Setting the lattice parameter c of In2Te3 (Imm2) through the share of Te replaced by S

We determine the share of Te replaced by S for which the lattice parameter c of In2Te3 (Imm2) comes to 6.174 Å, within 0.030 Å, by a sequence of calculations with PBE in the unnamed code. At settings other than 0, 33.3, 66.7 and 100 %, no runs could be done.

At 66.7 %, the first calculation yields 5.778 Å.
This value is too low. Since a single run does not indicate in which direction to proceed, a second run is made at 33.3 %. It gives 6.189 Å.
This result is close enough to the target of 6.174 Å, so the search stops here, after two runs in total.